Aim of these runs: find the share of Ga replaced by Al at which the formation energy of Ga5In3As8 (Amm2) comes to −0.3535 eV/atom within 0.0060 eV/atom. Method: LDA, program: CP2K 2026.2. I can only run the calculations at 0, 20, 60, 80 and 100 %.

Run 1, at 100 %, gives −0.3798 eV/atom. With the first run at an end of the range and its value too low, only settings on one side remain. I tried 60 % and got −0.3340 eV/atom. A straight line through the last two runs reaches the target at about 77 %. The nearest available setting is 80 %, which gives −0.3572 eV/atom. That is inside the tolerance, and I need no further runs.

Table of all runs so far, in the order made:

```
share replaced (%),formation energy (eV/atom)
100,-0.3798
60,-0.3340
80,-0.3572
```